The volume per atom of GaAs (zinc blende) depends on the biaxial strain in the (110) plane. We look for the setting that gives 23.717 Å³, within 0.070 Å³. Each run uses PBE in VASP. We restrict the search to the settings we can compute, which are -1.2, 0, +1.2 and +2.4 %.

We begin with -1.2 %. This gives 23.319 Å³. Here stretching a crystal usually gives it more volume. Our result is too low, so +1.2 % is the sensible next step. It yields 24.172 Å³. A straight line through the last two runs reaches the target at about -0.1 %. The nearest available setting is 0 %. It gives 23.733 Å³. The result is within the tolerance, so no further run is needed.

Read the table from top to bottom to follow the runs as they happened.

| strain (%) | volume per atom (Å³) |
|---|---|
| -1.2 | 23.319 |
| 1.2 | 24.172 |
| 0 | 23.733 |